This search goes through 13 films with (100) faces one at a time, calculating the electron affinity with HSE06 in the unnamed code, until one reaches 1.3 eV within 0.1 eV. These runs used structures relaxed previously with PBEsol. The table below gives the band gap of every candidate, taken from earlier calculations.

| candidate | crystal structure | film | band gap (eV) |
|---|---|---|---|
| BaCu2PbO3(100) | – | 13 Å, Pb at the surface | 1.980 |
| Y2O3(100) | C2/m | 18.2 Å | 4.815 |
| Sr2ZrHfO6(100) | I4/m | 5.7 Å | 4.928 |
| ZnBeGeSnP4(100) | I-4 | 13.5 Å | 0.503 |
| Al3In2P5(100) | Imm2 | 8.0 Å | 2.177 |
| SrO2(100) | – | 10 Å, O at the surface | 3.997 |
| AlGa4As3P2(100) | I-4m2 | 7.9 Å | 1.741 |
| Sc4AlN5(100) | I4/m | 13.9 Å | 1.520 |
| Na3LiAgBr2Cl3(100) | Imm2 | 7.9 Å | 3.967 |
| Sr2Fe2Se2OF2(100) | I4/mmm | 4.0 Å | 1.836 |
| Sn2Pb3Te4Se(100) | I4mm | 8.9 Å | 0.822 |
| In2CuAgS4(100) | I-4 | 11.2 Å | 1.826 |
| Ca4As2O(100) | I4/mmm | 4.5 Å | 1.462 |

As a guide: in earlier results for films with (100) faces, a larger band gap usually came with a smaller electron affinity.

1. First up is Na3LiAgBr2Cl3(100), which gives 2.5 eV.
2. Above target, hence a candidate with a larger band gap: Sr2ZrHfO6(100), with 4.928 eV, giving 1.3 eV.

This is the crystal we were looking for, so the search stops here.